### Lattice parameter a of Lu2ScAlO6 (I4/m) as a function of pressure

We seek the pressure at which Lu2ScAlO6 (I4/m) has a lattice parameter a of 5.360 Å, to within 0.010 Å. The lattice parameter a is calculated with CHGNet 0.3.0 using the chgnet package. Consider only 0, 4, 8 and 16 GPa, since runs at any other setting are not possible here.

At 4 GPa, the calculation yields 5.342 Å. With the value too low, the next setting is chosen on the side indicated by the fact that pressure usually shortens the lattice parameters. This is 0 GPa, and the result is 5.392 Å. The search ends without a setting that meets the target 5.360 Å. The results for the neighbouring settings 0 GPa and 4 GPa bracket it, yet both lie outside the tolerance. Setting 4 GPa comes closest, with 5.342 Å. By linear interpolation, the target would be reached at about 2.6 GPa.